# The volume per atom of CaTl2Si2 (P4mm) as a function of the biaxial strain in the (110) plane

At which biaxial strain in the (110) plane does the volume per atom of CaTl2Si2 (P4mm) come to 28.22 Å³, within 0.04 Å³? This question is answered here with revPBE+D3(BJ) calculations in CP2K. Only the settings -1, -0.5, 0, +0.5 and +1 % were available for the runs.

The search begins at -0.5 %, where the result is 28.40 Å³.

Physics gives a clear hint here: stretching a crystal usually gives it more volume. With the value too high, the next setting to try was -1 %, and it produced 28.20 Å³.

Since this result lies within the tolerance, the search was complete after two runs.

If one interpolates between the runs, the value of exactly 28.22 Å³ would lie at about -0.950 %.